## Identifying a crystal with the required minimum direct gap from among crystals that contain tin

We require a crystal, from 8 crystals that contain tin, whose minimum direct gap is 4.091 eV (tolerance 0.200 eV). Each candidate is calculated in turn with VASP at the G0W0@r2SCAN level. Before these calculations, all structures had been relaxed using r2SCAN. For guidance, the mean atomic mass of each candidate, already known, is tabulated below.

\begin{tabular}{lrr}
\hline
candidate & structure & mean atomic mass (u) \\
\hline
SiSn & zinc blende & 73 \\
PtSnSe4 & Imma & 105 \\
Si4Sn & C2/m & 46 \\
Ba3HfSnO7 & I4mm & 68 \\
Ca3HfSnO7 & I4mm & 44 \\
Li8GeSnO8 & Amm2 & 21 \\
Sr3HfSnO7 & I4mm & 56 \\
HfSnPb2O6 & P4/mmm & 81 \\
\hline
\end{tabular}

In crystals that contain tin, earlier calculations show the minimum direct gap tending to be smaller when the mean atomic mass is higher. Candidates are chosen with this in mind.

Starting with Ca3HfSnO7, the minimum direct gap comes out at 5.409 eV.

The value exceeds the target. We therefore moved to Sr3HfSnO7, whose mean atomic mass is higher at 56 u, and obtained 5.350 eV.

Since the value is too high, the search moves to a higher mean atomic mass and takes SiSn (73 u), which yields 1.387 eV.

From the last two results, a linear estimate puts the target at a mean atomic mass of roughly 61 u. Among those left, Ba3HfSnO7 is nearest with 68 u. It yielded 4.970 eV.

Search closed after four runs. On the results to date and the rule used to guide the search, the required crystal should have a mean atomic mass between 68 u and 73 u. None of the candidates not yet tried falls within that range. The nearest result was that of Ba3HfSnO7, at 4.970 eV.